To find which of 13 crystals of two elements comes within 0.03 Å of a mean nearest-neighbour distance of 2.52 Å, I ran rSCAN in VASP for one candidate at a time. Each candidate's mean atomic mass is known beforehand and listed here.

\begin{tabular}{lrr}
\hline
candidate & structure & mean atomic mass (u) \\
\hline
FeCo3 & Cu3Au type & 58 \\
MgS2 & P6\_3/mmc & 29 \\
Li3Sb & P6\_3/mmc & 36 \\
SiGe7 & Cm & 67 \\
SrSe & rock salt & 83 \\
CoSi & P2\_13 & 44 \\
Cu3Ag & Cmmm & 75 \\
NiRu & P4/mmm & 80 \\
HgTe & zinc blende & 164 \\
BeTe & zinc blende & 68 \\
AuSn & P4/mmm & 158 \\
TaGe & zinc blende & 127 \\
TaRu & CsCl type & 141 \\
\hline
\end{tabular}

Earlier results for crystals of two elements show that those with a higher mean atomic mass mostly have a larger mean nearest-neighbour distance. I used this to choose the candidates.

HgTe comes first. The calculation gives 2.85 Å.

That is too high, so the next candidate has a lower mean atomic mass: TaGe, at 127 u. It gives 2.52 Å.

That meets the target of 2.52 Å, and the search stops after two runs.